The shear strain between [010] and [100] needed for a chosen mean nearest-neighbour distance in Cu3Sn (Pmmn)

The question is at which shear strain between [010] and [100] the mean nearest-neighbour distance of Cu3Sn (Pmmn) reaches 2.6163 Å, within 0.0010 Å. We answer it with r2SCAN calculations in GPAW 26.7.0. The available runs are at 0, +1.5, +3 and +4.5 % only.

At +4.5 % the result is 2.6004 Å. The first run used a setting at the end of the range. Its result was too low. Only settings on one side remain. The next run uses +1.5 %. It gives 2.6167 Å.

This is close enough to 2.6163 Å, within the tolerance. The search ends after two runs. Exactly 2.6163 Å lies, by interpolation, at about +1.57 %.